Which of 8 crystals that contain zinc has a band gap of 4.880 eV, within 0.200 eV? The band gap is calculated for one candidate at a time with HSE06 in the unnamed plane-wave code. All calculations start from geometries previously relaxed with PBEsol.

The mean atomic mass of each candidate is already known and is listed below.

| candidate | mean atomic mass (u) |
|---|---|
| ScZnInO4 (R3m) | 41 |
| Zn2Hg3Pb3Se8 (Cmm2) | 124 |
| Mg2ZnCdO4 (P4mm) | 36 |
| ZnCu2GeSe4 (I-42m) | 73 |
| MgZn4Te5 (R3m) | 92 |
| ZnTe (rock salt) | 96 |
| ZnSnF6 (R-3) | 37 |
| Li4MgZnSiGeO8 (Pm) | 22 |

For crystals that contain zinc, previous results indicate that the band gap is mostly smaller where the mean atomic mass is higher. The choice of candidates is guided accordingly.

The search starts with ZnCu2GeSe4, and the result is 0.788 eV.

Being too low, the last result points to a lower mean atomic mass. Li4MgZnSiGeO8, with 22 u, is calculated next and gives 5.721 eV.

A straight line through the last two results puts the target at a mean atomic mass of about 31 u. Of the remaining candidates, Mg2ZnCdO4 comes closest (36 u), and it gives 2.190 eV.

Result: no crystal found. Judging by the results so far and the rule that guided the search, the mean atomic mass of the sought crystal is expected to lie between 22 u and 36 u. No untried candidate lies in this interval. The closest result was 5.721 eV, for Li4MgZnSiGeO8.